This section determines the pressure at which the volume per atom of ZrTiN2O (Cm) reaches 10.61 Å³, within 0.04 Å³. The question is answered by calculations with PBEsol in VASP 6.6.1. Calculations can be performed only at the following settings: 0, 5, 10 and 20 GPa.

A first calculation is carried out at 0 GPa and returns 10.83 Å³.

The result so far is too high. The relation that pressure lowers the volume per atom determines the side on which the search continues, and the calculation at 5 GPa yields 10.61 Å³. This value lies within the tolerance, and the search concludes.